## The biaxial strain in the (001) plane that gives ScRu (CsCl type) a chosen Fermi velocity

The task is to find a biaxial strain in the (001) plane for ScRu (CsCl type). At that biaxial strain in the (001) plane, the Fermi velocity should be 5.25 ×10⁵ m/s, within 0.01 ×10⁵ m/s. Calculations with PBEsol+SOC in FLEUR MaX-R8.1 answer this. Before these calculations, the structures were relaxed. The method for that step was PBEsol. The settings at which a calculation may be performed are restricted to -1, -0.5, 0, +0.5 and +1 %.

Start at +0.5 %. The result is 5.13 ×10⁵ m/s. The result falls short of the target. A second run is needed to find the direction. At +1 % the value is 5.09 ×10⁵ m/s. The last two runs give a straight line. That line hits the target at roughly -1.00 %. So the next run is at -1 %. It yields 5.25 ×10⁵ m/s. At -1 % the value is 5.25 ×10⁵ m/s. That is within the tolerance. The search is done after three runs.